It is to be determined at which biaxial strain in the (110) plane a density of 4.770 g/cm³ ± 0.010 g/cm³ is obtained for MgIn4HgS8 (F-43m). PBEsol calculations are run in the unnamed plane-wave code for this. Only the settings 0, +1.5, +3 and +4.5 % can be used for the runs.

A starting run at +4.5 % yields 4.684 g/cm³. It is known that stretching a crystal usually lowers its density. With the current value too low, the search was therefore moved to +1.5 %, which gave 4.854 g/cm³.

Linear estimation from the last two runs points to about +3.0 %, so +3 % is used as the nearest setting. This yields 4.770 g/cm³. The result lies close enough to the target, and no further runs are needed. In total, three runs were made.